## Screening crystals of space group R32 by formation energy

Among 13 crystals of space group R32, you look for a formation energy of −3.199 eV/atom, with a tolerance of 0.100 eV/atom. The calculations run one by one in SevenNet 0.13.0 with SevenNet-0.

We start from known values. The next table gives the volume per atom of each candidate from earlier work.

```
candidate    volume per atom (Å³)
Sr3LaSi8                     23.2
ScAlO3                       10.3
RbZn2BBr2O3                  24.6
CeGa2PbO6                    12.1
Ti2NbPbO6                    11.8
ScGaO3                       11.0
NaLiNb2S6                    21.0
Zr3O                         18.3
SrHfAl2O6                    10.4
LaYGa2O6                     11.8
GaAg3O3                      15.3
GaBiO3                       13.3
ScInO3                       12.7
```

Past results for crystals of space group R32 guide the search. In these crystals a larger volume per atom mostly means a higher formation energy.

The first candidate is CeGa2PbO6, and its formation energy comes out as −2.058 eV/atom.

That is too high, so the next candidate has a smaller volume per atom: ScAlO3, with 10.3 Å³. It gives −3.253 eV/atom.

The value is close enough to −3.199 eV/atom, so this crystal is the answer.